Among 12 crystals of four elements, we seek one with a longitudinal speed of sound of 6.069 km/s within 0.070 km/s. The calculations use MACE-MPA-0 as implemented in MACE 0.3.16, one candidate at a time. We list the candidates together with their known mean atomic masses.

<table>
<tr><th>candidate</th><th>structure</th><th>mean atomic mass (u)</th></tr>
<tr><td>TiCo3Ru3Mo</td><td>P4mm</td><td>77.98</td></tr>
<tr><td>ScGaIn6O12</td><td>R3</td><td>49.78</td></tr>
<tr><td>ZrNbNO3</td><td>P2_1</td><td>41.02</td></tr>
<tr><td>ZrHf2WN4</td><td>P3m1</td><td>86.01</td></tr>
<tr><td>MnAl5Co2Ni2</td><td>P4/mmm</td><td>42.51</td></tr>
<tr><td>FeCoNiPt</td><td>Pmmm</td><td>92.14</td></tr>
<tr><td>Ti3VSi4Ge4</td><td>Imm2</td><td>49.78</td></tr>
<tr><td>Zr2HfMoS8</td><td>C2/m</td><td>59.45</td></tr>
<tr><td>Hf2AlCuO6</td><td>R3</td><td>54.35</td></tr>
<tr><td>Al2Ga4As5P</td><td>P3m1</td><td>61.54</td></tr>
<tr><td>CaCeZr2O7</td><td>Imma</td><td>43.15</td></tr>
<tr><td>TiTaWN3</td><td>P-62c</td><td>75.78</td></tr>
</table>

In earlier results for crystals of four elements, a higher mean atomic mass usually accompanies a lower longitudinal speed of sound. Candidates are chosen with this in mind. Our first candidate, Zr2HfMoS8, yields 3.735 km/s. This falls short of the target. The next candidate has a lower mean atomic mass. We choose ZrNbNO3, with 41.02 u, which yields 7.041 km/s. By a linear estimate, the target corresponds to a mean atomic mass of about 46.44 u. CaCeZr2O7, at 43.15 u, is the nearest remaining choice. It yields 6.857 km/s. The result is too high. We therefore pick a crystal with a higher mean atomic mass: Hf2AlCuO6, at 54.35 u. It gives 5.677 km/s. Since the value is below the target, we try ScGaIn6O12, with a lower mean atomic mass of 49.78 u. This gives 6.071 km/s. This crystal is therefore the one sought, and the search ends.